Using PBEsol in the unnamed code, the volume per atom of Mo (Pm-3m) is calculated at several values of the pressure until it comes to 16.91 Å³, within 0.01 Å³. Only the following settings can be run: -2, 0, 0.3, 0.7, 1.5, 3, 7.5 and 10 GPa.

A first calculation at 0 GPa gives 16.96 Å³. The value so far is too high. Since pressure lowers the volume per atom, the next setting should lie on the side that corrects this, so the next run uses 3 GPa. It gives 16.72 Å³. The linear estimate from the last two runs is about 0.63 GPa. The nearest setting that can be used is 0.7 GPa. It gives 16.90 Å³. This is within the tolerance, so the search stops here.